For MnFeNiPt (Pmmm), the biaxial strain in the (001) plane giving an in-plane stress of -9.207 GPa within 0.800 GPa is sought by calculation (LDA, VASP 6.6.1). The calculations can be done at -2.4, -1.2, +1.2 and +2.4 % and at no other settings.

The first calculation, at -1.2 %, yields -4.057 GPa. Current value: too high. Since more stretching needs more tensile stress, the next setting is -2.4 %. Result: -8.757 GPa. The target was -9.207 GPa, and this result is within tolerance. Done.